# Selecting among crystals of two elements by volume per atom

The search asks which of 13 crystals of two elements has a volume per atom of 14.16 Å³, within 0.80 Å³. The volume per atom is calculated with AM05 in SIESTA, one candidate at a time.

Each candidate's mean atomic mass was already known, and these values are collected below.

| candidate | mean atomic mass (u) |
|---|---|
| NaO (CsCl type) | 19.49 |
| WSi2 (P6_222) | 80.00 |
| WMo3 (P2/m) | 117.92 |
| Ba2N (R-3m) | 96.22 |
| Ru3Mo (Cu3Au type) | 99.79 |
| SiO2 (rutile) | 20.03 |
| RuB2 (Pmmn) | 40.90 |
| CoSi (CsCl type) | 43.51 |
| NbN (rock salt) | 53.46 |
| AgPd (P3m1) | 107.15 |
| Cd2Au (I4/mcm) | 140.60 |
| Nb2O5 (I4/mmm) | 37.97 |
| LaSe (rock salt) | 108.94 |

The choice of candidates followed a trend seen in earlier results for crystals of two elements, where a higher mean atomic mass mostly comes with a larger volume per atom.

1. The first candidate is AgPd, which gives 15.54 Å³.
2. That result is too high, so the next candidate is a crystal with a lower mean atomic mass: Ru3Mo, whose mean atomic mass is 99.79 u. It gives 13.81 Å³.

With this the search ended, since this crystal meets the target of 14.16 Å³, after two runs in total.